### SiO2 (P6_222): adjusting the biaxial strain in the (10-10) plane to reach a set mean nearest-neighbour distance

For SiO2 (P6_222), we look for the biaxial strain in the (10-10) plane at which the mean nearest-neighbour distance comes to 1.6280 Å, allowing a deviation of 0.0010 Å. Each run uses PBE in VASP. Calculations are available only at the following settings: -3, -1.5, 0, +1.5 and +3 %.

Starting at −1.5 %, the calculation yields 1.6167 Å.

Recall that stretching a crystal usually moves its atoms apart. The value so far being too low, the next run takes 0 %, and the result is 1.6229 Å.

The linear estimate from the last two runs is about +1.2 %. Taking the nearest setting, +1.5 %, we find 1.6283 Å.

We have reached the target of 1.6280 Å within the tolerance, so we stop.